# Screening crystals of three elements for a prescribed effective hole mass

Which of 10 crystals of three elements has an effective hole mass of 0.8 mₑ, within 0.1 mₑ? Candidates are calculated one at a time with PBE in VASP 6.6.1. We list the minimum direct gap of the candidates in the table below. The values are taken from earlier calculations.

```
candidate,structure,minimum direct gap (eV)
Zn6Se5S,P3m1,1.22
RuTeSe,Pmn2_1,0.84
Al3BN4,P3m1,4.20
ZrTi3O8,Cmmm,2.03
Si2As2O,Cmc2_1,1.44
Ga5AsP4,Imm2,1.22
ZnPb3S4,R-3m,0.51
Al2AsP,P2_1/m,0.44
Al5AsP4,Imm2,1.45
Ca4Bi2O,I4/mmm,1.11
```

The choice of candidates is guided by earlier results for crystals of three elements. In these, the effective hole mass is mostly larger when the minimum direct gap is larger.

The search starts with RuTeSe, which gives 0.6 mₑ.

The result is below the target. A larger minimum direct gap is chosen next: Ca4Bi2O, with 1.11 eV, which gives 0.2 mₑ.

The value for Ca4Bi2O went the wrong way. This shows that the minimum direct gap is not the only factor. Since the value is too low, ZrTi3O8 is taken next for its larger minimum direct gap of 2.03 eV. The result is 2.8 mₑ.

Since the value is too high, Ga5AsP4 is taken next for its smaller minimum direct gap of 1.22 eV. The result is 0.2 mₑ.

A straight line through the last two results puts the target at a minimum direct gap of about 1.41 eV. Of the remaining candidates, Si2As2O comes nearest, with 1.44 eV. It gives 0.8 mₑ.

This crystal meets the target within the tolerance. The search is complete.